### Memo: which of the point defects in crystals that contain nitrogen meets the wanted defect formation energy

I want to find which of the 12 point defects in crystals that contain nitrogen reaches a defect formation energy of 1.8 eV, within 0.2 eV. To answer this I calculate one candidate at a time with PBE in VASP.

The candidates and their outward shifts of the neighbours, taken from earlier calculations, are listed below.

| candidate | crystal structure | defect | mean outward shift of neighbours (Å) |
|---|---|---|---|
| BC2N | Pmm2 | C vacancy (next to 2 B and 2 C), cell of 31 atoms | 0.029 |
| Ga2AsN | P3m1 | N vacancy (site 2 of 2), cell of 31 atoms | -0.036 |
| ScN | I4/mmm | Sc vacancy, −3% biaxial strain in the (001) plane, cell of 31 atoms | 0.111 |
| Zr2HfTiN4 | Pmm2 | Zr vacancy (site 1 of 2), cell of 31 atoms | 0.075 |
| Al2GaN3 | P3m1 | Al vacancy (site 1 of 4), cell of 47 atoms | 0.225 |
| Zr2HfTiN2 | Amm2 | Hf vacancy, cell of 23 atoms | 0.084 |
| Nb2WCN2 | P3m1 | N vacancy (next to 3 Nb and 3 W), cell of 23 atoms | 0.005 |
| Ga4PN3 | P3m1 | Ga-on-P antisite, cell of 32 atoms | 0.057 |
| Ga3InN4 | Pm | N vacancy (site 4 of 4), cell of 31 atoms | -0.068 |
| Sc2AlN3 | I4/mmm | Al-on-Sc antisite, cell of 30 atoms | -0.070 |
| Zr2HfN3 | P-3m1 | N vacancy (site 3 of 3), cell of 35 atoms | 0.065 |
| Ta2N | P-31m | Ta vacancy, cell of 26 atoms | 0.039 |

Among point defects in crystals that contain nitrogen, a larger outward shift of the neighbours has mostly gone with a higher defect formation energy in earlier results, so I chose the next candidate on that basis.

For the C vacancy in BC2N, the first candidate, I get 5.4 eV. That is too high, so the next candidate should have a smaller outward shift of the neighbours. I chose the Al-on-Sc antisite in Sc2AlN3, whose outward shift of the neighbours is -0.070 Å. It gives 1.6 eV. That matches the target of 1.8 eV, and the search ends after two runs.